For Mo2TeSe2S (P3m1), we seek the biaxial strain in the (0001) plane at which the in-plane stress comes to -1.8 GPa within 0.3 GPa, using PBE+D3(BJ) calculations in VASP. Calculations are available only at -1.5, -0.75, +0.75 and +1.5 %, so the answer must be chosen from these settings.

In the first run, at -1.5 %, the value obtained is -3.5 GPa.

The value so far is too low. Since more stretching needs more tensile stress, the next run uses -0.75 %, which gives -1.7 GPa.

With this result inside the tolerance, the search stops.

Interpolating between the calculated settings, -1.8 GPa itself corresponds to roughly -0.792 %.